**The mean nearest-neighbour distance of TiNbSiGe (Pmmm) as a function of pressure: work so far**

The question for TiNbSiGe (Pmmm) is at which pressure its mean nearest-neighbour distance reaches 2.6093 Å, within 0.0010 Å. We answer it with PET-MAD-S 1.6 calculations in UPET 0.3.1. The setup allows runs at 0, 2.5, 5 and 10 GPa only, and nothing in between.

At 0 GPa, the starting point, the result is 2.6177 Å. Our current value was too high. Physics helps here: pressure usually brings the atoms closer together. That fixes the side of the next setting, 5 GPa, and the run there gave 2.6010 Å. Drawing a straight line through the last two results puts the target at roughly 2.5 GPa. The next run was therefore at 2.5 GPa, the nearest available setting, and gives 2.6090 Å. This result is inside the tolerance, so the search is complete.

The runs described so far are summarised below, in the order in which we made them.

| pressure (GPa) | mean nearest-neighbour distance (Å) |
|---|---|
| 0 | 2.6177 |
| 5 | 2.6010 |
| 2.5 | 2.6090 |